The aim is a surface energy of 2.537 J/m² (tolerance 0.003 J/m²) for Ti4Al2CN (P-3m1), to be reached by adjusting the thickness of a film with (10-10) faces. All runs are carried out with MACE at the MACE-MPA-0 level. The available settings are restricted to 5.3, 7.9, 10.5 and 13.1 Å.

Starting at 13.1 Å, the calculation yields 2.549 J/m².

At the outermost setting used in the first run, the value came out too high, which leaves only the settings on one side. Of these, 7.9 Å is taken next and gives 2.539 J/m². The result agrees with the target, 2.537 J/m², to within the tolerance. The search is therefore stopped.